**How the pressure can bring Os (hcp) to a wanted lattice parameter a**

Using UPET 0.3.1 with PET-OMAD-S, runs at several settings were made to find the pressure at which the lattice parameter a of Os (hcp) is 2.7175 Å, within 0.0007 Å. Only the settings 0, 1.5, 3, 4.5 and 6 GPa were available for the runs.

I started with a run at 0 GPa, which gives 2.7279 Å. Physics gives a clear hint here: pressure usually shortens the lattice parameters. With the value too high, the next setting to try was 1.5 GPa, and it produced 2.7245 Å. From a linear estimate based on the last two runs, the target should be reached at about 4.6 GPa. Running at the nearest available setting, 4.5 GPa, gives 2.7175 Å. This is close enough to the target of 2.7175 Å, so the search ended after three runs.